Finding a wanted density among crystals of space group R3m

Among 12 crystals of space group R3m, one with a density of 4.763 g/cm³ is sought. The tolerance is 0.100 g/cm³. Candidates are calculated one after the other with rev-vdW-DF2 in VASP.

The table below gives the known mean atomic mass of each candidate.

| candidate | mean atomic mass (u) |
|---|---|
| ReTeSe | 130.9 |
| TaNb3Se8 | 91.0 |
| Ge4Se3S | 69.9 |
| GePbC2 | 76.0 |
| AlB4As5 | 44.5 |
| InBi3Se6 | 121.6 |
| InPO3 | 38.8 |
| GaHgSeS | 95.3 |
| GaSe | 74.3 |
| BiSbTeSe2 | 123.3 |
| GeAs2Te2S2 | 77.4 |
| GeSb2Se4 | 90.3 |

Earlier results cover crystals of space group R3m. In them, a higher density usually accompanies a higher mean atomic mass. That trend guides which candidate comes next. A first calculation for ReTeSe gives 9.686 g/cm³. That is too high. The next candidate has a lower mean atomic mass. It is AlB4As5, with a mean atomic mass of 44.5 u. It gives 4.746 g/cm³. That is the crystal looked for. No further candidates are needed.